At which strain along [1-100] under uniaxial stress does the volume per atom of Ga4Se3S (P3m1) come to 23.584 Å³, within 0.020 Å³? Runs with PET-OMat-S+D3(BJ) in UPET 0.3.1 were made to find out. Only the settings -1, 0, +1 and +2 % were available for the runs.

The first run, at 0 %, gave 23.707 Å³.

So far the value had been too high. It is known that stretching a crystal usually gives it more volume. On that basis -1 % was chosen next, and it gave 23.571 Å³.

That met the target of 23.584 Å³ within the tolerance, so the search stopped.

Interpolating between the runs gave about -0.90 % for exactly 23.584 Å³.